Search over strain along [0001] under uniaxial stress for a target volume per atom in Si6SnC7 (R3m)

This report covers a search for the strain along [0001] under uniaxial stress that gives Si6SnC7 (R3m) a volume per atom of 11.31 Å³ within 0.02 Å³, based on PBEsol calculations in VASP. No settings other than -2.4, -1.2, 0, +1.2 and +2.4 % can be run.

Run 1 at 0 %: 11.10 Å³. Status: the value is too low. It is known that stretching a crystal usually gives it more volume. Setting +1.2 % lies on the side this indicates, and its result is 11.20 Å³.

A straight line through the last two runs reaches the target at about +2.5 %. The nearest available setting, +2.4 %, gives 11.31 Å³. This agrees with the target within tolerance, which ends the search.